Which of 13 crystals that contain sulfur has a band gap of 2.89 eV, within 0.10 eV? Calculations with GLLB-SC in GPAW 26.7.0 are run for one candidate at a time. The geometries used here come from an earlier relaxation with PBE.

The candidates and their known mean atomic masses are listed below.

```
candidate             mean atomic mass (u)
Cd3HgSe2S2 (Pm)                         95
Mg3Zn3TeSe3S2 (P31m)                    58
Ge3PbTe2SeS (Pm)                        99
Li2S (antifluorite)                     15
Hf2SeSCl4 (P4/mmm)                      76
HfPbSO2 (P4/mmm)                        90
Hf3PtS8 (R-3m)                          82
Zn4Te3S (P-43m)                         85
Ge2SnTeS2 (P3m1)                        76
CdS (wurtzite)                          72
CuBiS2 (Pnma)                           84
Pb4SeS3 (Pm-3m)                        125
MgCdS2 (R3m)                            50
```

Among crystals that contain sulfur, a higher mean atomic mass mostly goes with a smaller value of the band gap, according to earlier results. The search uses this relation.

1. First, Cd3HgSe2S2 is examined. Its band gap is 0.97 eV.
2. Since the result is too low, a candidate with a lower mean atomic mass is chosen. MgCdS2 has a mean atomic mass of 50 u and gives 3.50 eV.
3. A linear estimate from the last two results places the target near a mean atomic mass of 61 u. The closest remaining candidate is Mg3Zn3TeSe3S2, at 58 u. Its result is 2.86 eV.

This crystal is therefore the one sought, and the search ends.